**Mean nearest-neighbour distance of MnNi2Ge (Heusler) as a function of pressure**

At which pressure does MnNi2Ge (Heusler) reach a mean nearest-neighbour distance of 2.513 Å, within 0.002 Å? Runs with PBE in GPAW answer this. The available settings are 0, 2.5, 5, 7.5 and 10 GPa, and no others can be run.

The starting run, at 7.5 GPa, yields 2.480 Å.

As pressure usually brings the atoms closer together, a value that is too low calls for a step toward 2.5 GPa. That run gives 2.502 Å.

Drawing a line through the last two results gives about 0.0 GPa. At 0 GPa the result is 2.514 Å.

The target is met within tolerance after three runs. No further runs.